The biaxial strain in the (11-20) plane at which MgZnSn2O6 (R3) attains a chosen minimum direct gap

For MgZnSn2O6 (R3), we searched for the biaxial strain in the (11-20) plane that brings the minimum direct gap to 1.87 eV, allowing a deviation of 0.01 eV, using PBE as implemented in SIESTA. Runs are available at 0, +1, +2 and +3 % and at no other settings.

Our first calculation was done at 0 %. It yields 1.94 eV. Because the first run was already at a limit of the range and came out too high, the remaining choices all fall on one side. +2 % was next in line and produced 1.80 eV. From a straight line through the last pair of results, the target should be reached near +1.0 %. The nearest setting available to us is +1 %, and it yields 1.87 eV. This meets the target of 1.87 eV within the tolerance, which concludes the search.

The table below lists all of the runs described above, in the order in which they were carried out.

```
strain (%)  minimum direct gap (eV)
0                              1.94
2                              1.80
1                              1.87
```